### The band gap of crystals that contain sulfur and a search for a target value

Here we search 10 crystals that contain sulfur for a band gap of 0.82 eV. The tolerance is 0.09 eV. We calculate one candidate after the other with r2SCAN in GPAW.

Here is the mean atomic mass of each candidate. These values are already known.

```
candidate	structure	mean atomic mass (u)
CuSbS2	R3m	62.36
NaAgGeS3	P2_1	49.95
Ga2HgS4	Aem2	66.90
In2CdS4	Aem2	67.18
Hg3Pb3Se4S2	P4mm	133.61
ZnCd2S3	I-4m2	64.40
Pb2TeS	Pmm2	143.51
Cd2SnSe2S	I4mm	88.92
CsAlS2	C2/c	56.00
SiGeSn2Se4S4	C2	65.19
```

We can lean on earlier results for crystals that contain sulfur. In those, crystals with a higher mean atomic mass mostly had a smaller band gap. The choice follows this trend. First candidate: CsAlS2. Its band gap is 4.10 eV. The result is too high. We move to a higher mean atomic mass and take Pb2TeS (143.51 u). It gives 0.76 eV. This is the crystal we were looking for.